**Matching a set effective electron mass among crystals of space group Cm that contain oxygen**

The question is which of 10 crystals of space group Cm that contain oxygen reaches an effective electron mass of 0.342 mₑ, within 0.040 mₑ. Candidates are calculated one after another using mBJ in VASP. Before these runs, all structures were relaxed using r2SCAN.

Earlier calculations give the minimum direct gap of every candidate:

```json
[
  {"candidate": "Hf2GeSnO8", "minimum direct gap (eV)": 4.3},
  {"candidate": "Y2SiGeO7", "minimum direct gap (eV)": 6.8},
  {"candidate": "Sc2SiGeO7", "minimum direct gap (eV)": 5.9},
  {"candidate": "Mg2SiSnO6", "minimum direct gap (eV)": 4.0},
  {"candidate": "ZrHf2GeO8", "minimum direct gap (eV)": 5.2},
  {"candidate": "Mg2SiGeO6", "minimum direct gap (eV)": 5.8},
  {"candidate": "LuAlGa2O6", "minimum direct gap (eV)": 4.4},
  {"candidate": "ScIn3O6", "minimum direct gap (eV)": 3.9},
  {"candidate": "LaAl2Bi5O12", "minimum direct gap (eV)": 3.8},
  {"candidate": "Ga2Cd3SnO8", "minimum direct gap (eV)": 1.7}
]
```

Earlier results for crystals of space group Cm that contain oxygen show that those with a larger minimum direct gap mostly have a larger effective electron mass. This guides the choice.

1. The search begins with LuAlGa2O6, whose effective electron mass is 0.438 mₑ.
2. Since the value is too high, Hf2GeSnO8 is tried next for its smaller minimum direct gap of 4.3 eV. It gives 0.580 mₑ.
3. Hf2GeSnO8 breaks the rule of thumb: its result lies further from the target. The minimum direct gap does not settle everything, and the search continues. Since the value is too high, ScIn3O6 is tried next for its smaller minimum direct gap of 3.9 eV. It gives 0.365 mₑ.

This is the crystal sought, and the search ends.